## Target effective hole mass in crystals of space group Fm-3m that contain oxygen: a candidate search

The search is for a crystal among 11 crystals of space group Fm-3m that contain oxygen whose effective hole mass is 1.307 mₑ within 0.040 mₑ. Calculations with PBE in VASP 6.6.1 are done for one candidate at a time. From earlier calculations, band gap is available for every candidate and is given in the table below.

| candidate | band gap (eV) |
|---|---|
| BaSrTi2O6 | 1.75 |
| ZrTiPb2O6 | 2.37 |
| MnZn6O8 | 1.14 |
| Ba2BiSbO6 | 1.63 |
| Ba2ScTaO6 | 3.02 |
| TaPb2AsO6 | 0.90 |
| BaSrHf2O6 | 3.63 |
| Ba2TaAsO6 | 2.37 |
| Sr2HfSnO6 | 3.76 |
| Ba2TaSbO6 | 1.85 |
| TaPb2BiO6 | 0.73 |

For crystals of space group Fm-3m that contain oxygen, earlier results show that a larger band gap mostly goes with a larger effective hole mass. This was used to guide the choice.

1. A first calculation for Ba2BiSbO6 yields 0.697 mₑ.
2. The value is too low. A candidate with a larger band gap, Ba2ScTaO6 at 3.02 eV, was calculated next and yields 1.327 mₑ.

For Ba2ScTaO6, 1.327 mₑ is obtained, close enough to 1.307 mₑ, so the search ends after two runs.